### Memo: pressure needed to reach a target mean nearest-neighbour distance for CsF (rock salt)

The task is to locate the pressure at which CsF (rock salt) reaches a mean nearest-neighbour distance of 2.991 Å, with a tolerance of 0.007 Å. Calculations were done with r2SCAN in GPAW 26.7.0. Only the following settings can be checked: 0, 1, 2, 3 and 4 GPa.

A first calculation at 0 GPa returns 3.014 Å. The value so far is too high. Since pressure usually brings the atoms closer together, the next run moves to 1 GPa, which gives 2.978 Å. The search ends without a match. The target of 2.991 Å lies between the results for 0 GPa and 1 GPa, two neighbouring settings, but neither is within tolerance. The closest is 1 GPa, with 2.978 Å. A straight line between the two results reaches the target at about 0.6 GPa.